### Identification of a crystal with a specified maximum zone-centre phonon frequency without LO shift among crystals that contain magnesium

A crystal with a maximum zone-centre phonon frequency without LO shift of 532.74 cm⁻¹, within a tolerance of 20.00 cm⁻¹, is sought among 12 crystals that contain magnesium. Calculations are performed one crystal at a time, with PET-OMAD-S in UPET.

The following values of bulk modulus were taken from earlier calculations on the candidates.

| candidate | bulk modulus (GPa) |
|---|---|
| LiMgSn (P6_3/mmc) | 36.0 |
| MgPd3 (Cu3Au type) | 147.5 |
| MgZnCu6 (P4/mmm) | 118.3 |
| MgZn5Se6 (Pmm2) | 59.0 |
| MgHg2Te3 (I-4m2) | 36.5 |
| Mg4CdS5 (I-4m2) | 56.7 |
| MgSiAs2 (I-42d) | 59.8 |
| MgSiN2 (P3m1) | 157.2 |
| MgO (wurtzite) | 114.9 |
| Mg2Hg2Te2SeS (Pmm2) | 43.0 |
| MgCdGe2O6 (Pmn2_1) | 199.4 |
| MgHg3Te2S2 (P3m1) | 46.8 |

Among crystals that contain magnesium, a higher bulk modulus has mostly been found together with a higher maximum zone-centre phonon frequency without LO shift in earlier results, and the search is guided accordingly. MgHg2Te3 was calculated first and yielded 248.61 cm⁻¹. Being below the target, the result points to a higher bulk modulus. For MgO (bulk modulus 114.9 GPa), the calculation gave 525.25 cm⁻¹. With this result inside the tolerance, the search among the crystals was concluded after two runs.